How the shear strain between [001] and [100] sets the mean nearest-neighbour distance of InTe (I4/mcm)

Our target is a mean nearest-neighbour distance of 3.0531 Å for InTe (I4/mcm), within 0.0008 Å, and the setting to vary is the shear strain between [001] and [100]. Each run is a PBE calculation in CP2K 2026.2. Only certain settings are open to the calculations here, namely 0, +2.25, +4.5 and +6.75 %.

A first calculation at 0 % comes out at 3.0555 Å. The search began at an extreme setting, and the result came out too high. That leaves settings on one side only. Trying +4.5 % next gives 3.0392 Å. The runs at 0 % and +4.5 % fall either side of the target, so +2.25 %, lying between them, comes next. The result is 3.0534 Å. The result is within the tolerance, so the search finishes after three runs.